## Finding the share of Nb replaced by W that gives Nb (bcc) the wanted lattice parameter a

At which share of Nb replaced by W does the lattice parameter a of Nb (bcc) reach 3.289 Å, within 0.008 Å? We answer this with calculations using PBE in GPAW. One practical point before we go on: calculations can be done only at 0, 25, 50, 75 and 100 %.

For a start, we try 75 %, which gives 3.206 Å. Since the value is too low and we do not yet know which way to go, we add a run at 100 %, which gives 3.182 Å.

That moved the value away from the target. So we turn around and try 25 %, which gives 3.268 Å. If we draw a straight line through the last two results, it hits the target at about 7 %. We run the nearest available setting, 0 %, and get 3.306 Å. The settings 0 % and 25 % are neighbours, and the target of 3.289 Å lies between their results, but neither result is within the tolerance. The closest is 0 %, with 3.306 Å. A straight line between the two results reaches the target at about 11 %.